Which of 12 crystals that contain titanium has a bulk modulus of 242.8 GPa, within 8.0 GPa, is determined by calculating the bulk modulus for one candidate at a time with PET-OMat-S in UPET. The table below lists the formation energy of each candidate, taken from earlier calculations.

| candidate | structure | formation energy (eV/atom) |
|---|---|---|
| TiFe | CsCl type | -0.42 |
| TiCuMo | P4/nmm | -0.17 |
| HfTi2N3 | C2/c | -1.78 |
| KTiH3 | cubic perovskite | -0.07 |
| TiAlIn4As5P | Cm | -0.26 |
| Ti3InN4 | Pm-3m | -1.04 |
| TiRe2 | P6_3/mmc | -0.22 |
| TiPtSi4 | R-3m | -0.36 |
| Zr2TiN3 | Immm | -1.76 |
| TiAl5Rh | P4/mmm | -0.56 |
| Ti3MoSi3Ge | Pm | -0.57 |
| TiTaCrN3 | P3m1 | -1.05 |

Among crystals that contain titanium, a higher formation energy has mostly gone with a lower bulk modulus in earlier results. The choice of candidate is guided by this. The bulk modulus of KTiH3, taken first, comes out as 42.0 GPa. With the result too low, Zr2TiN3 is calculated next, as its formation energy of -1.76 eV/atom is lower. The value obtained is 240.2 GPa. This crystal is therefore the one sought, and the search ends after two runs.